The question is which biaxial strain in the (0001) plane gives AlWN2 (P3m1) a Fermi velocity of 2.40 ×10⁵ m/s, within a tolerance of 0.01 ×10⁵ m/s. Each step is a calculation with PW91, carried out in GPAW. The crystal structures used here had previously been brought to equilibrium with PBE. Because runs can only be performed at -1.5, 0, +1.5 and +3 %, the question comes down to choosing among these settings.

At 0 %, the opening run comes out at 2.36 ×10⁵ m/s. This result is below the target, and one run alone cannot show which way the setting should move, so the next run is made at +1.5 %, giving 2.31 ×10⁵ m/s.

On a linear estimate, the target lies at about -1.2 %. The nearest setting that can be used is -1.5 %, and it gives 2.40 ×10⁵ m/s. This is within the tolerance of the target value, so no further runs are needed.